The minimum direct gap of YScN2 (P4/mmm) depends on the shear strain between [001] and [110]. The aim is a value of 0.415 eV, within 0.007 eV. The runs use r2SCAN in Quantum ESPRESSO. These calculations start from structures relaxed with PBE. Calculations are available only at 0, +1.8, +3.6 and +5.4 %.

The first run is at 0 %. It gives 0.452 eV.

A value that is too high came from the first run. That run used a setting at the end of the range. The remaining candidates all lie on one side. +1.8 % comes next. The result is 0.411 eV.

This is within the tolerance. The search ends here.

Interpolation between the runs puts exactly 0.415 eV at about +1.62 %.